**The density as a search criterion across crystals that contain arsenic**

This search covers 9 crystals that contain arsenic. We seek a density of 5.541 g/cm³ within 0.060 g/cm³. Each candidate is calculated in turn with r2SCAN in VASP 6.6.1. The table lists the mean atomic mass of each candidate, which is already known.

```json
[
  {"candidate": "In4B4Sb5As3", "structure": "Pmm2", "mean atomic mass (u)": 84},
  {"candidate": "KAs4BrO6", "structure": "P6/mmm", "mean atomic mass (u)": 43},
  {"candidate": "TaAs", "structure": "P6_3/mmc", "mean atomic mass (u)": 128},
  {"candidate": "MgGeSbAs", "structure": "P1", "mean atomic mass (u)": 73},
  {"candidate": "Ga4AsP3", "structure": "Pm", "mean atomic mass (u)": 56},
  {"candidate": "Ga4Cu2AsPSe4", "structure": "C222", "mean atomic mass (u)": 69},
  {"candidate": "In5Sb2As3", "structure": "C2", "mean atomic mass (u)": 104},
  {"candidate": "Ga2InSb2As", "structure": "Cm", "mean atomic mass (u)": 95},
  {"candidate": "GaAlAs2", "structure": "I-42d", "mean atomic mass (u)": 62}
]
```

For crystals that contain arsenic, mean atomic mass and density mostly rise together in earlier results. A higher mean atomic mass therefore suggests a higher density. The first candidate is Ga4AsP3. Its density comes out at 4.453 g/cm³. Since the value is too low, we try MgGeSbAs. Its mean atomic mass of 73 u is higher. The result is 4.342 g/cm³. MgGeSbAs breaks the rule of thumb. Its result lies further from the target. Other factors besides mean atomic mass matter. The search continues. Since the value is too low, we try Ga2InSb2As. Its mean atomic mass of 95 u is higher. The result is 5.527 g/cm³. It meets the target within the tolerance. The search ends after three runs.